Given 12 crystals that contain barium, we look for one whose shear modulus equals 18.89 GPa within 3.00 GPa, calculating candidates one by one with PBEsol in VASP. For each candidate, the mean nearest-neighbour distance from earlier calculations is:

\begin{tabular}{lrr}
\hline
candidate & structure & mean nearest-neighbour distance (Å) \\
\hline
Ba3GeO & Pm-3m & 2.871 \\
Ba2RuSnO6 & Fm-3m & 2.186 \\
Ba2HfTiO6 & P4mm & 2.138 \\
BaMgAg2P2O8 & P-3m1 & 1.791 \\
BaAgBi & P6\_3/mmc & 3.109 \\
BaCaLi2Sb2 & P-3m1 & 2.981 \\
CsBaBr3 & Pnma & 3.254 \\
BaSrBiCl & P4/mmm & 3.305 \\
Ba2CdSe2F2 & P-4m2 & 2.639 \\
BaLaAlO4 & I4mm & 2.123 \\
BaTaNO2 & P4/mmm & 2.216 \\
Ba2BrN & R-3m & 2.948 \\
\hline
\end{tabular}

Among crystals that contain barium, a larger mean nearest-neighbour distance mostly goes with a lower shear modulus, according to earlier results. The search uses this rule.

The first candidate is Ba3GeO. Its shear modulus comes out as 26.98 GPa. The value exceeds the target, so the choice moves to a larger mean nearest-neighbour distance. BaCaLi2Sb2 (2.981 Å) gives 29.19 GPa. The result for BaCaLi2Sb2 moved away from the target, against the rule of thumb. The mean nearest-neighbour distance is therefore not the only factor. The search continues. Since the value was too high, BaAgBi was calculated next, as its mean nearest-neighbour distance of 3.109 Å was larger. The result was 24.80 GPa. Linear estimate from the last two points: a mean nearest-neighbour distance of about 3.281 Å. The closest remaining candidate is BaSrBiCl, at 3.305 Å, which gives 15.97 GPa. The condition is satisfied, and the search is complete after four runs.